Tuning the minimum direct gap of ZnSn2Pb3S6 (P4mm) by pressure

For ZnSn2Pb3S6 (P4mm), the pressure is sought at which the minimum direct gap equals 0.44 eV to within 0.01 eV. The calculations employ HSEsol and were run in VASP. The geometries were not relaxed in the present calculations. They had been relaxed earlier with r2SCAN. Calculations can be carried out only at the following settings: 0, 0.5, 1 and 1.5 GPa.

The initial run was made at 1 GPa and produced 0.49 eV. To determine the direction of change, given that the value is too high, a second run was made at 1.5 GPa. It produced 0.44 eV. The result is within the tolerance, so no further runs are required.